Which of 13 crystals of space group R-3m comes to an elastic constant C33 of 287.87 GPa, within 10.00 GPa, was determined through successive PBE calculations in SIESTA, one candidate per run.

Values of the mean nearest-neighbour distance from earlier calculations are available for all candidates and are given in the table.

\begin{tabular}{lr}
\hline
candidate & mean nearest-neighbour distance (Å) \\
\hline
NiO & 2.10 \\
InCuO2 & 1.95 \\
BaHgS2 & 2.56 \\
ScInN2 & 2.29 \\
NaHF2 & 1.45 \\
MgZnSe2 & 2.72 \\
Zn2BiBr & 2.89 \\
Li6LaSc & 2.90 \\
RbKH2 & 2.92 \\
ScAgF4 & 2.17 \\
Ca4Li2ZnCd & 3.25 \\
GaInSb2 & 2.97 \\
SrCdF4 & 2.41 \\
\hline
\end{tabular}

Among crystals of space group R-3m, a larger mean nearest-neighbour distance has in earlier results mostly gone with a lower elastic constant C33, which served as a guide in choosing the next candidate. The search begins with Ca4Li2ZnCd, which gives 53.85 GPa. Too low a value calls for a smaller mean nearest-neighbour distance, so NiO, with 2.10 Å, follows and gives 280.99 GPa. This crystal is therefore the one that was sought, and the search ended there.